The aim is a crystal with a substitution energy of 3.4 eV, within 0.2 eV, chosen from 10 silicon-doped crystals that contain nitrogen. Candidates are calculated one by one with PET-OMat-S in UPET.

For each candidate the change in volume per atom is already available from earlier calculations. I list them here.

| candidate | crystal structure | defect | change in volume (%) |
|---|---|---|---|
| AlGaAsN | Pmm2 | Si-doped, cell of 32 atoms | 4.42 |
| AlBN2 | P3m1 | Si-doped, −2% biaxial strain in the (0001) plane, cell of 32 atoms | −0.40 |
| In2BP2N | P3m1 | Si-doped, cell of 24 atoms | 4.13 |
| AlGa4B3N8 | Pmm2 | Si-doped, cell of 32 atoms | −1.82 |
| Zr2CN | R-3m | Si-doped, cell of 32 atoms | 2.90 |
| Hf2TiCN2 | P3m1 | Si-doped, cell of 24 atoms | 4.51 |
| P3N5 | Imm2 | Si-doped, cell of 32 atoms | 0.88 |
| GaInN2 | P-4m2 | Si-doped, −2% biaxial strain in the (001) plane, cell of 32 atoms | −0.67 |
| B3PN2 | P3m1 | Si-doped, cell of 24 atoms | −0.54 |
| AlGaInN3 | Cm | Si-doped, cell of 36 atoms | −2.96 |

Among silicon-doped crystals that contain nitrogen, a larger change in volume per atom has mostly gone with a higher substitution energy in earlier results, so I let that steer the search.

For Si-doped Zr2CN, the first candidate, I find 3.0 eV. Too low, then. I move to Si-doped In2BP2N, whose change in volume per atom is larger at 4.13 %, and get −0.6 eV. The result for Si-doped In2BP2N moved away from the target, against the rule of thumb, so the change in volume per atom is not all that matters. I carry on with the search. Since the value lies below the target, I choose a crystal with a larger change in volume per atom. This is Si-doped Hf2TiCN2 (4.51 %), which gives 3.4 eV. The result lies within the tolerance of the target, which makes this the crystal I wanted.